At which strain along [001] under uniaxial stress does Si11GeN16 (P1) have a volume per atom of 10.584 Å³, within 0.010 Å³? This is determined with r2SCAN calculations in VASP. Runs are possible only at -2, -1, 0, +1 and +2 %.

The first run, at -2 %, gives 10.476 Å³.

The value is too low. Since stretching a crystal usually gives it more volume, the next run uses 0 %, which gives 10.584 Å³.

With this result inside the tolerance, the search ends. It took two runs.